At which share of Zn replaced by Cd does the band gap of ZnSe (zinc blende) reach 0.624 eV, to within 0.030 eV? Calculations with PBE in GPAW 26.7.0 are used to find out. Calculations can be run only at the following settings: 0, 25, 50, 75 and 100 %.

A first calculation at 50 % yields 0.709 eV. Too high, then. Since one run alone does not indicate the direction, we make a second at 25 % and obtain 0.930 eV. Since the last step took us the wrong way, the next run is on the other side, at 75 %. It yields 0.617 eV. Since this is close enough to 0.624 eV, the search ends at this point.